Here we search 10 crystals that contain phosphorus for a mean nearest-neighbour distance of 2.0635 Å within 0.0200 Å. We run PBEsol calculations in VASP, one candidate after the other.

Here are the candidates together with their known mean atomic mass.

```
candidate,structure,mean atomic mass (u)
Zn2PI,R3m,72.16
Zn3TlAs2P,P-6m2,83.05
TaWMo2P4,Pmm2,85.07
LaGdP2O8,I-4m2,40.51
Ga7P3N4,R3m,45.50
Na2Co3P2Cl2,C2/c,39.51
In2BP3,I-4m2,55.56
AlGa6As4P3,R3m,59.85
LuYPCl,R3m,82.58
Nb2AsP,P1,72.93
```

The search is guided by a trend seen in earlier results for crystals that contain phosphorus, where a higher mean atomic mass mostly goes with a larger mean nearest-neighbour distance. Our first calculation is for Zn3TlAs2P, with a result of 2.4851 Å. To bring the result down, we pick a crystal with a lower mean atomic mass, namely In2BP3 at 55.56 u. The calculation gives 2.3024 Å. Since we are above the target, we move to a lower mean atomic mass. The candidate is LaGdP2O8 (40.51 u), and it gives 1.6925 Å. Fitting a straight line through the last two points, we aim for a mean atomic mass of about 49.66 u. That leads us to Ga7P3N4 (45.50 u), which gives 2.0584 Å. This result agrees with 2.0635 Å within the tolerance, and the search ends with this crystal after four runs.